We search 11 crystals of the NiAs type for a maximum zone-centre phonon frequency without LO shift of 217.5 cm⁻¹, within 6.0 cm⁻¹. Candidates are calculated one by one with LDA in VASP. Earlier calculations give the volume per atom of each candidate:

| candidate | volume per atom (Å³) |
|---|---|
| PdSn | 19.28 |
| RhSn | 18.37 |
| ZrTe | 22.82 |
| NiTe | 17.30 |
| TiS | 13.98 |
| BaS | 30.98 |
| PdTe | 20.62 |
| AuSn | 22.03 |
| CoS | 11.65 |
| ZrSe | 18.98 |
| CoTe | 16.36 |

In crystals of the NiAs type, a larger volume per atom tends to come with a lower maximum zone-centre phonon frequency without LO shift. Earlier results show this, and it steers the next pick.

First comes ZrTe, with a result of 206.8 cm⁻¹.

The value is too low. Next comes AuSn, whose volume per atom is smaller, at 22.03 Å³. It gives 169.0 cm⁻¹.

The result for AuSn went the wrong way. The volume per atom does not fully control the result. The search continues. Since the value is too low, the next candidate has a smaller volume per atom. That is RhSn, with 18.37 Å³. Its result is 215.2 cm⁻¹.

This is the crystal we looked for.